## MgB2 (P6/mmm): adjusting share of Mg replaced by Ti to reach a required elastic constant C11

Problem: determine the share of Mg replaced by Ti that gives MgB2 (P6/mmm) an elastic constant C11 of 674.0 GPa ± 10.0 GPa. Method: PBEsol, as run in VASP. Only the settings 0, 25, 75 and 100 % can be computed.

At 0 %, the starting point, the result is 437.5 GPa. An extreme setting was used first, and the value it produced is below the target. Because no setting lies further out, the search proceeds inward to 25 %, which gives 482.3 GPa. Since the last step did not go far enough, the search proceeds to 75 %, where the result is 613.2 GPa. From a linear estimate based on the last two runs, the target should be reached at roughly 98 %. The nearest available setting is 100 %, so the next run is made there. It gives 679.0 GPa. This meets the target of 674.0 GPa within the tolerance. The search is complete.